Target: a density of 10.299 g/cm³ for Hf2TiNbN4 (Cmmm), within 0.009 g/cm³. Setting: biaxial strain in the (001) plane. Method: SevenNet-0 in SevenNet. Calculations are available only at -0.5, 0, +0.5 and +1 %.

Run one uses 0 % and gives 10.324 g/cm³. The current result is too high. It is known that stretching a crystal usually lowers its density. The search therefore moves to +1 %, which gives 10.229 g/cm³. Runs at 0 % and +1 % bracket the target. We try +0.5 %, between them, and obtain 10.277 g/cm³. Between the neighbouring settings 0 % and +0.5 %, the result passes through the target of 10.299 g/cm³. Neither setting is within the tolerance. The nearest result is 10.277 g/cm³ at +0.5 %. By linear interpolation, the target would be reached at about +0.27 %.